### Mg2SeS (P3m1): mean nearest-neighbour distance as controlled by strain along [0001] under uniaxial stress

Using r2SCAN+D3(BJ) in GPAW 26.7.0, the strain along [0001] under uniaxial stress was adjusted from run to run to bring the mean nearest-neighbour distance of Mg2SeS (P3m1) to 2.4693 Å, within 0.0007 Å. The available settings are limited to -1, 0, +1 and +2 %.

Starting at +1 %, the value obtained is 2.4757 Å. The current value is too high, and stretching a crystal usually moves its atoms apart. The search therefore continued with 0 %, which produced 2.4715 Å. That moved towards the target without reaching it. Going further, to -1 %, yields 2.4679 Å. Neither -1 % nor 0 % gives a result within the tolerance, although 2.4693 Å lies between them. Of the two, -1 % is nearer, with 2.4679 Å. A linear estimate between the two results puts the target at about -0.6 %.